Which of the films with (11-20) faces that contain oxygen has the ionisation energy we need

Out of 14 films with (11-20) faces that contain oxygen, we want the one with an ionisation energy of 4.862 eV within 0.200 eV. The ionisation energy comes from PBE calculations in Quantum ESPRESSO, done candidate by candidate.

The table below lists the mean nearest-neighbour distance of each candidate, taken from earlier calculations.

\begin{tabular}{lrrr}
\hline
candidate & crystal structure & film & mean nearest-neighbour distance (Å) \\
\hline
LaAlCu2O4(11-20) & – & 8 Å, Al at the surface & 1.928 \\
ZnCdO2(11-20) & R3m & 3.4 Å & 1.915 \\
CaHfO2F2(11-20) & R3m & 5.6 Å & 2.070 \\
ScZnInO4(11-20) & R3m & 8.6 Å & 2.006 \\
BaHgO2(11-20) & R-3m & 8.4 Å & 2.128 \\
Cs2O(11-20) & R-3m & 6.4 Å & 2.641 \\
Cs6IClO2(11-20) & P-6m2 & 8.1 Å & 2.988 \\
SrSb2O6(11-20) & P-31m & 8.0 Å & 2.023 \\
LaLuO3(11-20) & P3m1 & 3.8 Å & 2.131 \\
LaAgO2(11-20) & R-3m & 3.8 Å & 2.079 \\
MgZnO2(11-20) & R3m & 8.2 Å & 1.937 \\
GaCuO2(11-20) & P6\_3/mmc & 4.5 Å & 1.852 \\
LiTaO3(11-20) & R3c & 5.2 Å & 1.874 \\
InGaZnO4(11-20) & R3m & 5.0 Å & 1.955 \\
\hline
\end{tabular}

Earlier results tell us that for films with (11-20) faces that contain oxygen, the ionisation energy is mostly lower when the mean nearest-neighbour distance is larger. That guides the choice here. Our first calculation is for ScZnInO4(11-20): 5.395 eV. To bring the value down we choose a larger mean nearest-neighbour distance: BaHgO2(11-20) has 2.128 Å and gives 4.192 eV. A straight line through the last two results puts the target at a mean nearest-neighbour distance of about 2.060 Å. Of the candidates left, CaHfO2F2(11-20) comes nearest (2.070 Å), and it gives 7.192 eV. The result is above the target. We move to a larger mean nearest-neighbour distance and pick LaAgO2(11-20) (2.079 Å), which gives 4.740 eV. This is within the tolerance, so the search ends with this crystal after four runs.